The question: which of 11 titanium vacancies has a defect formation energy of 4.495 eV, within 0.500 eV? The defect formation energy is calculated with PBEsol in VASP, one candidate at a time.

The following table lists the outward shift of the neighbours of the candidates. All values come from earlier calculations.

```
candidate    crystal structure                                                               defect  mean outward shift of neighbours (Å)
BaSr2Ti3O9               P-3m1                           Ti vacancy (site 1 of 2), cell of 29 atoms                                 0.129
Ti4Pt4SiGe3               Amm2                           Ti vacancy (site 1 of 3), cell of 23 atoms                                -0.017
Ti5CN4                    C2/m                           Ti vacancy (next to 6 N), cell of 29 atoms                                 0.078
TiN                     I4/mmm  Ti vacancy, −1% biaxial strain in the (001) plane, cell of 31 atoms                                 0.029
Ba2SrTi3O9                P4mm                           Ti vacancy (site 3 of 3), cell of 29 atoms                                 0.140
Ti2TaNbSi4                Pmmm                 Ti vacancy (next to 8 Si and 4 Ta), cell of 31 atoms                                -0.087
HfTi2WO8                  Cmm2                           Ti vacancy (site 1 of 2), cell of 23 atoms                                 0.157
TiTaCN                     R3m                                         Ti vacancy, cell of 27 atoms                                 0.064
Ti7WN8                   P-3m1                           Ti vacancy (site 1 of 3), cell of 31 atoms                                 0.079
ZrTi3C3N                   R3m                           Ti vacancy (site 3 of 3), cell of 31 atoms                                 0.081
HfTiC2                  P4/mmm                                         Ti vacancy, cell of 31 atoms                                 0.125
```

Earlier results for titanium vacancies show a trend. Those with a larger outward shift of the neighbours mostly have a higher defect formation energy. We use this to guide the choice.

1. We calculate the Ti vacancy in Ti2TaNbSi4 first. Its defect formation energy is 2.282 eV.
2. The result is too low. The Ti vacancy in Ti4Pt4SiGe3 has a larger outward shift of the neighbours, namely -0.017 Å. It comes out at 4.446 eV.

This is the crystal we wanted. No further candidates are needed.